Young's modulus among crystals that contain nitrogen

Our aim was to find a candidate among 15 crystals that contain nitrogen with a Young's modulus within 10.0 GPa of 410.0 GPa. The calculations were done one crystal at a time in MACE 0.3.16 with MACE-MPA-0. From earlier calculations we already know the formation energy for every candidate. These values are shown here:

```
candidate	structure	formation energy (eV/atom)
YAlIn2N4	I-4	-0.66
HfMoN2	P-3m1	-0.81
NbCr2WN2	P4mm	-0.50
ZrGeN2	P4/mmm	-0.46
Zr2HfCrN4	P4mm	-1.42
Ga2B3P3N2	Cm	-0.18
Ti2NbCN2	P3m1	-1.30
Mg4SiSn3N8	P3m1	-0.47
TaNb4N5	Amm2	-1.09
Ti2Mo2CN	I-4m2	-0.57
Hf3Cr2N5	R-3m	-1.25
Ti2SnCN2	P3m1	-0.59
TaWMoN3	R3	-0.53
Ti2Cr2AlN3	P6_3mc	-0.94
Mg4Si2GeSnN8	P1	-0.86
```

Previous results for crystals that contain nitrogen suggest that the formation energy and the Young's modulus tend to move in opposite directions: a higher formation energy mostly means a lower Young's modulus. We let this guide our choice.

For ZrGeN2, our first candidate, we get a Young's modulus of 132.3 GPa. This is too low, so next we tried a crystal with a lower formation energy: Ti2NbCN2, whose formation energy is −1.30 eV/atom. It gives 406.6 GPa. So this is the crystal we were looking for.